## Search over biaxial strain in the (0001) plane for a target density in CdHgSeS (R3m)

Calculations with revPBE in SIESTA serve to locate the biaxial strain in the (0001) plane at which CdHgSeS (R3m) reaches a density of 6.26 g/cm³, within 0.01 g/cm³. Runs are possible at -3, -2, -1 and 0 % only, so the answer has to be one of these settings.

With the setting at 0 %, the first result is 6.19 g/cm³.

With the value too low, the choice of the next setting follows from the fact that stretching a crystal usually lowers its density. It is −1 %, with a result of 6.26 g/cm³.

Here the target of 6.26 g/cm³ is met within the tolerance, after two runs in total.